We want the share of Ni replaced by Co at which Mg2Ni (P6_222) has a formation energy of -0.02 eV/atom, with a tolerance of 0.01 eV/atom. Each run is a PBEsol calculation in VASP. Only the following settings can be used in a run: 0, 33.3, 50, 83.3 and 100 %.

We start at 100 %. The result is 0.07 eV/atom.

The result of the first run, made at the edge of the range of settings, was above the target. This leaves settings on one side only. Of these, 83.3 % is run next, with the result 0.04 eV/atom.

A linear estimate from the last two runs puts the target near 50 %. We use the closest available setting, 50 %. It gives -0.02 eV/atom.

The value is close enough to the target of -0.02 eV/atom, so no further run is needed.